# Finding the biaxial strain in the (001) plane that gives SrNbO3 (cubic perovskite) a chosen volume per atom

The aim here is a volume per atom of 12.886 Å³ for SrNbO3 (cubic perovskite), to within 0.020 Å³, by adjusting the biaxial strain in the (001) plane. Each trial is a calculation with PBEsol in SIESTA. Only the following settings can be computed: -2.25, -1.5, -0.75 and 0 %.

We begin at 0 %, which gives 13.031 Å³.

It is known that stretching a crystal usually gives it more volume. Because the result obtained so far is too high, the next run uses -1.5 %, and it yields 12.759 Å³.

Following a straight line through the latest two runs leads to roughly -0.80 %. At -0.75 %, the closest setting, the value is 12.898 Å³.

With this, the target of 12.886 Å³ is met within the tolerance, and no further runs are needed.